Matching a wanted ionisation energy among films that contain magnesium

One by one, 10 films that contain magnesium can be calculated with PBE in ABINIT. The question is which of them has an ionisation energy of 4.769 eV, within 0.080 eV. Earlier calculations supply one number per candidate, the band gap:

| candidate | crystal structure | film | band gap (eV) |
|---|---|---|---|
| MgTe(10-10) | wurtzite | 12.0 Å | 2.4 |
| Mg2AsI(11-20) | R3m | 6.7 Å | 1.4 |
| MgAlGaO4(11-20) | R3m | 4.8 Å | 2.7 |
| MgO(110) | rock salt | 6.0 Å | 2.0 |
| MgCdS2(001) | – | 10 Å, Cd at the surface | 0.4 |
| CaMgF4(010) | Cmmm | 3.6 Å | 3.7 |
| MgZnS2(001) | – | 10 Å, Zn at the surface | 0.4 |
| CaMgS2(001) | – | 10 Å, Ca at the surface | 2.6 |
| MgZnF4(100) | P-42_1m | 4.7 Å | 4.7 |
| MgS(001) | – | 10 Å, Mg at the surface | 2.9 |

Within films that contain magnesium, earlier results link a larger band gap to a higher ionisation energy in most cases. That link steers the choice.

First up is MgZnF4(100), which gives 8.878 eV.

The value is above the target, so the next choice is MgCdS2(001), with a smaller band gap of 0.4 eV, and it gives 4.797 eV.

This is the crystal the search was looking for, found after two runs.